We search 9 films that contain mercury for one with an electron affinity of 4.08 eV, within 0.05 eV. One candidate at a time is calculated with HSE06 in VASP 6.6.1. Before these calculations, the structures had been relaxed with r2SCAN, which is a different method.

The table below lists the band gap for each candidate. These values come from earlier calculations.

| candidate | crystal structure | film | band gap (eV) |
|---|---|---|---|
| CdHg2Te2Se(11-20) | P3m1 | 9.2 Å | 1.5 |
| CdHgTeS(11-20) | P3m1 | 8.7 Å | 1.9 |
| Zn2CdHg3Te6(010) | Cm | 20.1 Å | 1.3 |
| CdHg4S5(100) | Imm2 | 8.3 Å | 1.7 |
| ZnHgSe2(11-20) | R3m | 6.2 Å | 2.0 |
| GaHgSbTe(11-20) | R3m | 4.4 Å | 1.8 |
| Ag2HgGeSe4(100) | I-42m | 14.7 Å | 1.1 |
| ZnHgTeSe(11-20) | R3m | 4.3 Å | 2.6 |
| ZnCd2Hg3Te3S3(010) | Cm | 19.5 Å | 0.9 |

Among films that contain mercury, a larger band gap mostly goes with a smaller electron affinity, as earlier results show. We use this to choose among the candidates.

Candidate 1 is GaHgSbTe(11-20), with a calculated electron affinity of 3.63 eV. Too low. Following the rule of thumb, we pick CdHg2Te2Se(11-20), with a smaller band gap of 1.5 eV. The result is 4.08 eV. No further crystals need to be checked, because this result is within the tolerance. This crystal is the one that was looked for.